For SnSiO4 (Cmmm), which biaxial strain in the (001) plane brings the minimum direct gap to 3.95 eV? We accept a result within 0.02 eV. Calculations are done with G0W0@PBE, using VASP. These calculations start from structures relaxed with PBEsol. The setting is limited to a fixed set. It can take -0.5, 0, +0.5 and +1 %, and nothing in between.

Starting at 0 % gives 4.14 eV.

This is too high. One run does not show which way to go. So a second run is made at +1 %. It gives 3.94 eV.

The tolerance is met, and no further run is needed.